The volume per atom of GaInN2 (R3m) is to reach 13.86 Å³ within 0.02 Å³. The biaxial strain in the (0001) plane needed is found by calculations with PBEsol in VASP 6.6.1. The available settings are limited to 0, +0.75, +1.5 and +2.25 %.

At 0 % the value is 13.40 Å³.

It is known that stretching a crystal usually gives it more volume. With the value too low, this favours +0.75 %, which gives 13.55 Å³.

By a straight line through the last two runs, the target lies at about +2.30 %. Run at +2.25 %, the nearest available: 13.85 Å³.

The search is complete after three runs, as this result lies within tolerance.